This section follows a search for the thickness of a film with (001) faces that brings the density of states near the Fermi level of Co2Si (Pnma) to 0.98 states/eV per atom, with a tolerance of 0.01 states/eV per atom, based on PBEsol runs in GPAW. Runs are available at 3.5, 7, 10.5 and 13.9 Å and at no other settings, which means the setting in question can only be one of these.

Starting at 3.5 Å, the calculation gives 1.09 states/eV per atom. The first run sat at one end of the available settings, and its value came out too high. That left settings on one side only, so the search moved to 10.5 Å, which gave 1.00 states/eV per atom. Since the step was in the right direction yet too small, the next setting, 13.9 Å, lies further on. It gives 0.98 states/eV per atom. The run at 13.9 Å, with 0.98 states/eV per atom, meets the target of 0.98 states/eV per atom, and the search ends after three runs.